This entry records the search for a crystal, among 15 crystals that contain germanium, with a longitudinal speed of sound of 5.66 km/s, within 0.09 km/s. The longitudinal speed of sound is calculated with PET-OMat-S in UPET 0.3.1, one candidate at a time. Earlier calculations provide the mean nearest-neighbour distance for every candidate, as given in the following table.

```
candidate            mean nearest-neighbour distance (Å)
HfTiNb2Ge8 (C222)                                 2.6631
GePb3S4 (P4/mmm)                                  2.8447
NiPdSiGe (P2_1/m)                                 2.3666
Ru4Ge3Sn (R3)                                     2.5075
CoPdSiGe (Pm)                                     2.3618
NiGe2 (fluorite)                                  2.4795
Ti3NbSi2Ge2 (Pmmm)                                2.6229
Si5Ge7 (P3m1)                                     2.4201
ZrCo6Si2Ge4 (P-6m2)                               2.4190
Co2PdPtGe4 (Pm)                                   2.4224
Ni3Pd3SiGe2 (Pm)                                  2.3874
PdIr3Si3Ge (Pm)                                   2.4356
ZrTa3Si3Ge (Pm)                                   2.5529
MnCrGeP (P3m1)                                    2.3372
Ge2Sn3 (P4/mbm)                                   3.0332
```

Previous results for crystals that contain germanium suggest that the longitudinal speed of sound is mostly lower when the mean nearest-neighbour distance is larger, and the candidates are chosen accordingly.

1. For the first candidate, HfTiNb2Ge8, the calculation yields 5.37 km/s.
2. Too low. The search turns to Ti3NbSi2Ge2, whose mean nearest-neighbour distance of 2.6229 Å is smaller, and finds 5.62 km/s.

The result is within the tolerance, and the search ends with this crystal.